**Mg2ZnO3 (C2/m): matching a target mean nearest-neighbour distance by adjusting the biaxial strain in the (001) plane**

Using VASP 6.6.1 with PBEsol, we search for the biaxial strain in the (001) plane at which Mg2ZnO3 (C2/m) has a mean nearest-neighbour distance of 2.0553 Å, to within 0.0020 Å. Runs can be done at -3, -2, -1 and 0 %, but not at any setting in between or beyond.

Our starting point is 0 %, which gives 2.1035 Å.

Physics helps here: stretching a crystal usually moves its atoms apart. As the current value is too high, we move to −2 %. The result is 2.0747 Å.

Drawing a straight line through the last two points puts the target near −3.3 %, so we run at −3 %, the closest setting available, and get 2.0565 Å.

This lies within the tolerance, and we stop here after three runs.